Selecting from crystals of four elements by formation energy

Which of 12 crystals of four elements has a formation energy of −0.594 eV/atom, within 0.090 eV/atom? The formation energy is calculated for one candidate at a time with PBEsol in GPAW.

For all candidates, the mean atomic mass is known in advance, as given in the following table.

| candidate | structure | mean atomic mass (u) |
|---|---|---|
| BaCaMg4P4 | P2/m | 40 |
| MgCu2SiTe4 | I-4 | 86 |
| Ta5Ge3PbC3 | P3m1 | 114 |
| InAgAu2Sn2 | Immm | 142 |
| PdPtTe2Se2 | P2/m | 119 |
| Mn2Cu2AsP | P4mm | 57 |
| NaInPI | R3m | 74 |
| Mg2ZnCdO4 | P4mm | 36 |
| Sr2ZnTeO6 | I4/m | 46 |
| Y2ZrPbO6 | I-42m | 57 |
| ScPb2SbO6 | P4/mmm | 68 |
| Si3Ge5Sn3C | P3m1 | 68 |

Earlier results for crystals of four elements show a tendency for the formation energy to be higher when the mean atomic mass is higher. This is used to guide the selection. The first candidate is Mg2ZnCdO4, with a formation energy of −1.914 eV/atom. This is too low, so a crystal with a higher mean atomic mass comes next: MgCu2SiTe4, whose mean atomic mass is 86 u. It gives −0.223 eV/atom. A linear estimate from the last two results places the target near a mean atomic mass of 75 u. The closest remaining candidate is NaInPI (74 u), which yields −0.583 eV/atom. The result for NaInPI, −0.583 eV/atom, is within the tolerance, which completes the search after three runs.